Which pressure gives CsPbI2Cl (Pmmm) the right minimum direct gap

At which pressure does CsPbI2Cl (Pmmm) reach a minimum direct gap of 2.368 eV, within 0.004 eV? We answer that by running PBE calculations in VASP. Keep in mind that the choices are 0, 1, 2, 3 and 4 GPa. We can't do a run at any other setting.

Our first run is at 2 GPa, and it comes out at 2.387 eV.
We're over the target. To see which way things go, we try 3 GPa, and that gives 2.371 eV.
So we're within the tolerance, and that ends the search.